**Finding the share of Se replaced by Te that gives CaSe (rock salt) a chosen mean nearest-neighbour distance**

At which share of Se replaced by Te does the mean nearest-neighbour distance of CaSe (rock salt) come to 3.0516 Å? The tolerance is 0.0100 Å. To answer this, I ran PET-OMAD-S calculations in UPET. The set of possible settings is 0, 25, 50, 75 and 100 %, and no others can be run.

I started at 100 %. This gives 3.1458 Å. A value above the target at the end of the range leaves only one direction open. The run with 50 % comes next and gives 3.0483 Å. This is within the tolerance. The search is complete.